The aim was to find the biaxial strain in the (001) plane at which the mean nearest-neighbour distance of Al4CuRu (P4/mmm) reached 2.5214 Å, within 0.0009 Å. This was done with r2SCAN calculations in GPAW. The calculations were restricted to the settings 0, +0.75, +1.5 and +2.25 %, and no other values were accessible.

A first run was made at +2.25 % and gave 2.5343 Å.

At this stage the result was too high. It is known that stretching a crystal usually moves its atoms apart, so the search moved to +1.5 %. There the value was 2.5273 Å.

Drawing a straight line through the last two results placed the target near +0.87 %. The closest setting available was +0.75 %, and it gave 2.5211 Å.

The result lay within the tolerance of the target, so the search for 2.5214 Å was complete after three runs.